The question was which of 12 crystals of space group R3m that contain selenium had an effective electron mass of 0.95 mₑ, within 0.03 mₑ. The effective electron mass was calculated for one candidate at a time with PBEsol in GPAW.

The minimum direct gap of each candidate, known from earlier calculations, was as follows.

<table>
<tr><th>candidate</th><th>minimum direct gap (eV)</th></tr>
<tr><td>Cd5Te4Se</td><td>0.37</td></tr>
<tr><td>NaSbTeSe</td><td>1.20</td></tr>
<tr><td>NaAsSe2</td><td>1.24</td></tr>
<tr><td>TaCu3Se3S</td><td>2.08</td></tr>
<tr><td>LaInTeSe</td><td>1.34</td></tr>
<tr><td>NaBiSeS</td><td>1.39</td></tr>
<tr><td>MgZnSe2</td><td>1.57</td></tr>
<tr><td>TaCu3Te3Se</td><td>1.60</td></tr>
<tr><td>HgPbSeS</td><td>0.85</td></tr>
<tr><td>Na2Li2SeS</td><td>2.59</td></tr>
<tr><td>MgZnSeS</td><td>1.88</td></tr>
<tr><td>ScAgSe2</td><td>1.36</td></tr>
</table>

Among crystals of space group R3m that contain selenium, a larger minimum direct gap had mostly gone with a larger effective electron mass in earlier results. The choice was guided by this. The calculation for Cd5Te4Se, the starting candidate, gave 0.05 mₑ. Too low. The search moved to a larger minimum direct gap and chose TaCu3Te3Se, at 1.60 eV, which gave 0.96 mₑ. As this crystal met the target of 0.95 mₑ, it was taken as the result of the search.